Searching crystals that contain lead for a target formation energy

Here 13 crystals that contain lead are searched for a formation energy of −2.23 eV/atom, within 0.10 eV/atom, with one candidate at a time calculated by PBE in CP2K.

Each candidate's mean atomic mass is known beforehand and appears in the table below.

| candidate | mean atomic mass (u) |
|---|---|
| MgPb4Te2Se3 (R3m) | 134.52 |
| Sc2TiPbO6 (P4/mmm) | 44.10 |
| GeSnPbC (Pmm2) | 102.64 |
| CoPb2TeO6 (Fm-3m) | 69.69 |
| Pb6Se5S (P2/m) | 139.18 |
| PtPb2 (P31m) | 203.16 |
| ZrTi2Pb3O9 (P-3m1) | 63.50 |
| SrSn2PbO6 (Pmn2_1) | 62.82 |
| SnPb4S5 (R-3m) | 110.78 |
| Si4Ge6SnPb (C222) | 72.84 |
| MoPb2 (P6_222) | 170.12 |
| Pb7Se3S4 (R-3m) | 129.68 |
| Ta3Ge2PbC2 (Cmm2) | 114.92 |

The choice is guided by earlier results for crystals that contain lead: in these, a higher mean atomic mass mostly comes with a higher formation energy.

First comes Pb6Se5S, with a formation energy of −0.59 eV/atom. Too high a result calls for a lower mean atomic mass, and SrSn2PbO6, with 62.82 u, gives −1.67 eV/atom. With the result above the target, Sc2TiPbO6 is chosen for its lower mean atomic mass of 44.10 u. It gives −2.18 eV/atom. Since this is within the tolerance of the target value, this crystal is the one that was looked for, found after three runs.